The task is to find the biaxial strain in the (001) plane at which ZnBeTe2 (P-4m2) has a volume per atom of 24.629 Å³, within 0.040 Å³. Calculations with WC in GPAW 26.7.0 provide the answer. For this task, you pick your runs from -1.5, -0.75, 0, +0.75 and +1.5 % and from nothing else.

You start at 0 % and obtain 24.843 Å³. The current value is too high. From physics we know that stretching a crystal usually gives it more volume, so -1.5 % is the sensible next choice. It yields 24.439 Å³.

Drawing a straight line through the last two results puts the target near -0.79 %. The run at -0.75 %, the nearest setting, gives 24.636 Å³. The value is within the tolerance, and the search ends after three runs.